To locate the biaxial strain in the (10-10) plane at which AlB4N5 (R3m) attains a strain normal to the plane of -0.7 % within 0.1 %, we performed PBEsol calculations in VASP 6.6.1 at several settings. Only the settings -2, -1, +1 and +2 % are admissible in the runs, which means that the search proceeds over these values alone.

The search opens with a run at -1 %, which gives 0.4 %.

As the current result is too high and a crystal that is stretched in a plane usually gets thinner across it, the search continues on the side this indicates, with +2 %. That run gives -0.7 %.

With this value inside the tolerance, the search is complete after two runs.